**Finding the strain along [111] under uniaxial stress at which TiCo3 (Cu3Au type) reaches a target volume per atom**

We look for the strain along [111] under uniaxial stress that brings the volume per atom of TiCo3 (Cu3Au type) to 11.667 Å³ (tolerance 0.007 Å³), using CHGNet 0.3.0 in the chgnet package. Runs are possible only at 0, +0.8, +1.6 and +2.4 %.

At 0 %, the first result is 11.620 Å³.
With the value too low, the search turns to +1.6 %, because stretching a crystal usually gives it more volume. The run gives 11.716 Å³.
A straight line through the last two results puts the target at roughly +0.78 %. At +0.8 %, the nearest setting available, the value is 11.667 Å³.
That is within the tolerance. The search ends after three runs.